Among 10 crystals of space group P-6m2, we are looking for one whose density is 2.602 g/cm³, to within 0.200 g/cm³. Each candidate is calculated in turn with PBE+D3(BJ) in VASP. For every candidate, the mean atomic mass is known in advance and listed below.

| candidate | mean atomic mass (u) |
|---|---|
| HfTeS | 112.72 |
| TaW3Se4S4 | 98.05 |
| NbW3Se4S4 | 90.71 |
| VW3Se4S4 | 87.22 |
| TaVMo2Se8 | 87.96 |
| SnC3 | 38.69 |
| NbSbP2Br2 | 72.74 |
| TaW3Te2S6 | 98.34 |
| ScB3N4 | 16.68 |
| ZnSnTe2 | 109.82 |

We can use what earlier results tell us about crystals of space group P-6m2. In these, the ones with a higher mean atomic mass mostly also have a higher density, and this steers the search.

1. The first candidate is SnC3, and its density comes out at 4.103 g/cm³.
2. That is too high, so next we take a crystal with a lower mean atomic mass: ScB3N4, whose mean atomic mass is 16.68 u. It gives 2.585 g/cm³.

With that, this crystal meets the target of 2.602 g/cm³, and no further candidates need checking.